This search aims to find which of 8 crystals of space group R3m reaches an effective hole mass of 0.432 mₑ, to within 0.030 mₑ. The calculations use r2SCAN in VASP, one crystal after another. What earlier calculations tell us about the band gap of the candidates is summarised in this table.

| candidate | band gap (eV) |
|---|---|
| Al3GaSb3As | 0.6 |
| Cs2SnI3Br3 | 0.9 |
| ZnAlPS | 2.6 |
| ZrHf2GeO8 | 2.8 |
| Zn3CdHgS5 | 1.2 |
| ZnHg2PbSe4 | 0.4 |
| CsRbBr2O6 | 4.4 |
| TaCu3Se3S | 1.8 |

In earlier calculations on crystals of space group R3m, a larger band gap has mostly been accompanied by a larger effective hole mass, which gives the search a sensible direction.

To start with, ZnHg2PbSe4 is calculated and gives 0.297 mₑ. That is too low, so the next candidate should have a larger band gap: Al3GaSb3As, with 0.6 eV. It gives 0.193 mₑ. With Al3GaSb3As, the value went the wrong way, which shows that the band gap is not the only thing that matters. Even so, the search carries on. Being too low, the result points towards a larger band gap, so Zn3CdHgS5 is tried next. Its band gap is 1.2 eV, and it yields 0.436 mₑ. The result sits close enough to the target to settle the matter, and the search ends with this crystal after three runs.